Among 13 crystals of space group Pm-3n, we look for one whose mean nearest-neighbour distance is 2.5641 Å, to within 0.0100 Å. Each candidate is calculated in turn with LDA, using Quantum ESPRESSO 7.5. The mean atomic mass is already known for all candidates. It is listed in the following table.

| candidate | mean atomic mass (u) |
|---|---|
| V3Pt | 87.0 |
| Cr3Si | 46.0 |
| Nb3Ir | 117.7 |
| Ga3Pt | 101.1 |
| Mo3Ge | 90.1 |
| PtMo3 | 120.7 |
| Nb3Si | 76.7 |
| GaMo3 | 89.4 |
| Cr3Ge | 57.2 |
| Cr3Sn | 68.7 |
| IrMo3 | 120.0 |
| V3Ir | 86.3 |
| Mo3Si | 79.0 |

In earlier results for crystals of space group Pm-3n, the crystals whose mean atomic mass is higher mostly have a mean nearest-neighbour distance that is larger. This trend guides the choice.

The first candidate is Cr3Sn, whose mean nearest-neighbour distance comes out as 2.4151 Å. This is too low, so the next candidate should have a higher mean atomic mass: Ga3Pt, with a mean atomic mass of 101.1 u. It gives 2.5410 Å. The result lies below the target. We therefore turn to a crystal with a higher mean atomic mass, namely Nb3Ir (117.7 u), and obtain 2.6147 Å. At this point the search ends without a match. The results so far, together with the rule that guided the search, indicate that the crystal we want should have a mean atomic mass between 101.1 u and 117.7 u. None of the untried candidates falls in that range. The closest result came from Ga3Pt, at 2.5410 Å.